Goal of this search: a change in volume per atom of −3.48 % for Sc2TaNbO8 (Pnc2), with a tolerance of 0.20 %. The setting varied is pressure. Calculations use r2SCAN in VASP 6.6.1. For this search, the available settings are 4, 8, 12 and 16 GPa. Values in between cannot be calculated.

We start at 12 GPa. The result is −4.96 %.

This falls short of the target. A single point cannot show the way. At 16 GPa, the second run gives −6.37 %.

By a straight line through the last two points, the target lies at about 7.8 GPa. The run at 8 GPa, the nearest setting, gives −3.44 %.

It meets the tolerance. In total the search took three runs.